Finding the biaxial strain in the (100) plane that gives Si7Ge8Sn (Pm) the wanted density

The goal is a density of 4.024 g/cm³ for Si7Ge8Sn (Pm), within 0.010 g/cm³. We vary the biaxial strain in the (100) plane and calculate each setting with PET-OMat-S in UPET 0.3.1. The workflow accepts only -2, -1, 0, +1 and +2 % as settings, so the answer has to come from this list.

Our first run uses -1 % and returns 4.136 g/cm³. So far the result is too high. We know that stretching a crystal usually lowers its density, so the next run uses 0 % and gives 4.077 g/cm³. Fitting a straight line to the last two runs puts the target near +0.9 %. We take +1 %, the closest setting, which yields 4.022 g/cm³. That is within the tolerance, so no further runs are needed.